### Searching crystals of two elements for a wanted minimum direct gap

Among 9 crystals of two elements, we are looking for one whose minimum direct gap is 3.449 eV, to within 0.200 eV. Each candidate is calculated in turn with LDA in FLEUR. All calculations start from crystal structures relaxed with r2SCAN.

Here is the mean atomic mass of each candidate, known before the search begins.

| candidate | mean atomic mass (u) |
|---|---|
| PbF3 (Fm-3m) | 66.05 |
| Al2O3 (R-3c) | 20.39 |
| BeO (rock salt) | 12.51 |
| NaI (rock salt) | 74.95 |
| CsBr (rock salt) | 106.41 |
| CaO (rock salt) | 28.04 |
| GeO2 (Pa-3) | 34.88 |
| MgO (rock salt) | 20.15 |
| CaF2 (rutile) | 26.02 |

We can use what earlier results tell us about crystals of two elements. In these, the ones with a higher mean atomic mass mostly have a smaller minimum direct gap, and this steers the search. The first candidate is Al2O3, and its minimum direct gap comes out at 6.204 eV. The value lies above the target, so we turn to NaI, whose mean atomic mass of 74.95 u is higher. It comes out at 3.363 eV. This is the crystal that meets the target, found after two runs.